To find the strain along [100] under uniaxial stress at which HfTi2N3 (Immm) attains a transverse strain of -0.290 %, within 0.060 %, we performed a series of PBE calculations with VASP. Since runs are possible only at -2.4, -1.2, +1.2 and +2.4 %, the answer is restricted to these values.

The search started from -2.4 %, which gives a value of 0.587 %. It is known that a crystal that is stretched in one direction usually shrinks across it. As the current result was too high, this pointed to +1.2 % as the next setting, and the run there gave -0.279 %. This is close enough to the target of -0.290 % to fall within the tolerance, which ended the search.